This entry determines the pressure at which the lattice parameter a of TaSbO5 (I4mm) reaches 5.3181 Å, within 0.0010 Å, using PBE calculations in VASP. Of all possible settings, only 0, 1.5, 3, 4.5 and 6 GPa are covered by calculations.

The first run, at 0 GPa, gives 5.3345 Å. At this point the value is too high. From physics, pressure usually shortens the lattice parameters, so 1.5 GPa comes next, with a result of 5.3260 Å. A straight line through the last two runs reaches the target at about 2.9 GPa. The nearest available setting is 3 GPa, which gives 5.3184 Å. That result meets the target of 5.3181 Å within the tolerance, so no further runs are needed.